Screening films with (11-20) faces for a target ionisation energy

Task: among 14 films with (11-20) faces, find one with an ionisation energy of 6.7 eV ± 0.1 eV. Each candidate is calculated separately with HSE06@PBE in GPAW 26.7.0. The calculations use structures relaxed previously with r2SCAN. For every candidate, the band gap is already available from previous calculations and is listed below.

```
candidate         crystal structure    film  band gap (eV)
MgZnTe2(11-20)                 P3m1   6.6 Å           3.04
MgHg2S3(11-20)                 P3m1   6.2 Å           2.34
Rb2PtC2(11-20)                P-3m1  11.0 Å           1.54
MgHgSe2(11-20)                  R3m   8.6 Å           2.17
MgCdS2(11-20)                  P3m1  12.2 Å           3.25
Li2HCl(11-20)                  R-3m  11.6 Å           4.61
CsLuS2(11-20)                  R-3m   4.0 Å           3.92
ZnCdHgTe3(11-20)               P3m1   6.7 Å           1.94
Na2PtC2(11-20)                P-3m1   9.1 Å           0.85
NaBiS2(11-20)                  R-3m  12.2 Å           2.37
Al2SbP(11-20)                  P3m1  10.2 Å           1.56
Al2GaAs3(11-20)                P3m1   8.0 Å           1.79
MgZnSeS(11-20)                 P3m1   6.0 Å           3.68
MgZnO2(11-20)                 P-6m2   5.2 Å           2.98
```

The band gap serves as a guide here, since earlier results for films with (11-20) faces show that a larger band gap mostly comes with a higher ionisation energy.

First run: MgHg2S3(11-20), giving 6.4 eV. The result is below the target. We move to a larger band gap and take NaBiS2(11-20) (2.37 eV), which gives 5.3 eV. NaBiS2(11-20) breaks the rule of thumb: its result lies further from the target, so more than the band gap plays a part. Since that is too low, MgZnSeS(11-20), with a larger band gap of 3.68 eV, is next. Result: 6.7 eV. This is the crystal that was looked for. Total: three runs.